**Adjustment of biaxial strain in the (001) plane to obtain a given birefringence in TiO2 (I4_1/amd)**

The aim is to find the biaxial strain in the (001) plane for which TiO2 (I4_1/amd) has a birefringence of -0.102, to within 0.002. Calculations with PBEsol, carried out in VASP, serve this purpose. For this purpose, computations are limited to the values -2, -1, 0, +1 and +2 %.

An initial calculation at 0 % yields -0.113. As the value is too low and the direction of change is not yet known, a second run at -2 % is performed, with a result of -0.127.

A linear estimate based on the last two results places the target near +1.6 %. The run is therefore made at +2 %, the closest available setting, and yields -0.091. The last two runs, joined by a straight line, indicate the target at roughly +0.8 %. The closest setting that can be used is +1 %, where the result is -0.103. The result is therefore close enough to the target of -0.102, and the search ends after four runs.

The complete set of runs is given in the table below, in chronological order.

| strain (%) | birefringence, extraordinary less ordinary index |
|---|---|
| 0 | -0.113 |
| -2 | -0.127 |
| 2 | -0.091 |
| 1 | -0.103 |